At which biaxial strain in the (100) plane does the density of NbWS4 (Cm) reach 6.10 g/cm³, within 0.02 g/cm³? Calculations with PBE+D3(BJ) in VASP 6.6.1 answer this. The available settings are -1, 0, +1 and +2 %, and no others can be run.

A first run at −1 % gives 6.41 g/cm³. So far the result is too high. It is known that stretching a crystal usually lowers its density. This points to 0 % as the next setting, which gives 6.30 g/cm³.

Drawing a straight line through the last two results puts the target near +1.8 %. The next run is at +2 %, the nearest setting available, and gives 6.10 g/cm³. This result is close enough to the target, so no further run is needed.